# In search of the right pressure: the minimum direct gap of K3AuO (Pm-3m)

Using r2SCAN in GPAW, I looked for the pressure at which the minimum direct gap of K3AuO (Pm-3m) equals 0.68 eV to within 0.01 eV. The settings available to me were limited to 0, 1.5, 3 and 4.5 GPa.

My first run, at 4.5 GPa, gives 0.63 eV. Because I had started at an extreme setting and fallen short, there was only one direction left to go. I moved to 1.5 GPa and obtained 0.73 eV.

Drawing a straight line through the last two results, I expect the target near 3.0 GPa. I ran the closest available setting, 3 GPa, and got 0.68 eV. Since this is within the tolerance, there was no need for another run.